Finding the pressure for a target band gap in ZnS (zinc blende)

The question is at which pressure the band gap of ZnS (zinc blende) reaches 3.188 eV, within 0.020 eV. Calculations with r2SCAN in Quantum ESPRESSO 7.5 answer it. The geometries come from an earlier relaxation with PBEsol, a separate method. Calculations are available only at 0, 2.5, 5, 7.5 and 10 GPa.

A first calculation at 5 GPa yields 2.985 eV. This value is too low. One run does not show which way to go. A second run is therefore made at 2.5 GPa. It gives 2.864 eV. By a linear estimate, the target lies at about 9.2 GPa. We take the nearest available setting, 10 GPa. The result is 3.198 eV. This is within the tolerance of the target. The search stops here.